The search covers 10 crystals of space group R3m, with the aim of finding a density of 3.36 g/cm³ (tolerance 0.20 g/cm³). Candidates were calculated one after another with PET-OMAD-S in UPET 0.3.1. For all candidates, the mean atomic mass is already known and is given in the following table.

| candidate | mean atomic mass (u) |
|---|---|
| ZnAlPS | 38.85 |
| NaSeCN | 31.99 |
| ScZnAlO4 | 28.76 |
| Hg4Te2SeS | 146.07 |
| Ge3Sn | 84.15 |
| HfZnSb2 | 121.85 |
| HgSnTeSe | 131.47 |
| SnPb4TeS4 | 120.33 |
| AlCu2Ag2 | 73.96 |
| ScAlN2 | 24.99 |

The choice of candidates relied on earlier results for crystals of space group R3m, in which the density is mostly higher where the mean atomic mass is higher. The first candidate is Hg4Te2SeS, with a density of 7.89 g/cm³. The value lies above the target. ZnAlPS, whose mean atomic mass is lower at 38.85 u, was calculated next and gives 3.25 g/cm³. For ZnAlPS, the calculated value of 3.25 g/cm³ meets the target, and the search ends after two runs.